Finding the biaxial strain in the (0001) plane at which LaNd (R-3m) reaches the wanted volume per atom

Using PBE in VASP 6.6.1, we search for the biaxial strain in the (0001) plane at which the volume per atom of LaNd (R-3m) equals 36.2 Å³ within 0.1 Å³. Calculations can be run at -1.5, -0.75, 0, +0.75 and +1.5 % and at no other settings.

At 0 %, the first run gives 35.5 Å³.

The value so far is too low. Since stretching a crystal usually gives it more volume, the next run used +1.5 %, which gave 36.2 Å³. The result meets the target of 36.2 Å³ within tolerance, and the search is complete.